Finding the biaxial strain in the (010) plane that gives Mg3B2O6 (Pnnm) the wanted density

The goal is a density of 3.17 g/cm³ for Mg3B2O6 (Pnnm), within 0.01 g/cm³. We vary the biaxial strain in the (010) plane and calculate each setting with PBEsol in VASP. We pick the answer from -1.5, -0.75, 0, +0.75 and +1.5 %, because those are the only settings we can run.

We start at 0 % and get 3.10 g/cm³.

With the value too low, we turn to -1.5 %, because stretching a crystal usually lowers its density. This run gives 3.17 g/cm³.

This meets the target of 3.17 g/cm³ within the tolerance, which ends the search after two runs.